For SrMg (CsCl type), the pressure is varied until the volume per atom equals 34.2 Å³ within 0.3 Å³. Each run uses PBE in Quantum ESPRESSO. The available settings are restricted to 0, 1, 2 and 4 GPa.

A first calculation at 0 GPa gives 36.7 Å³. With the result too high, the search turns to the side indicated by physics: pressure lowers the volume per atom. Accordingly, 1 GPa is run next and returns 35.0 Å³. The last step moved the value in the right direction but not far enough. The next run goes further, to 2 GPa, and gives 33.6 Å³. Between 1 GPa and 2 GPa there is no further setting, and the target of 34.2 Å³ lies between their two results. Neither result is within the tolerance. The best available result is 33.6 Å³ for 2 GPa. A straight line through both results crosses 34.2 Å³ at about 1.6 GPa.